## Solving for the biaxial strain in the (001) plane at which BaZr2PbO6 (Pmm2) reaches a target minimum direct gap

We seek the biaxial strain in the (001) plane at which BaZr2PbO6 (Pmm2) has a minimum direct gap of 3.51 eV, within 0.01 eV. The calculations use LDA in GPAW 26.7.0. All structures had been relaxed with PBEsol before this step. The search is limited to the settings -3, -2, -1 and 0 %.

At -3 %, the first run yields 3.77 eV. An extreme setting was tried first. The value there is too high. Only one direction is left open. Setting -1 % is run next. It yields 3.60 eV. The linear estimate from the last two runs is about +0.1 %. We run the nearest setting, 0 %. The result is 3.51 eV. This is close enough. The search is complete after three runs.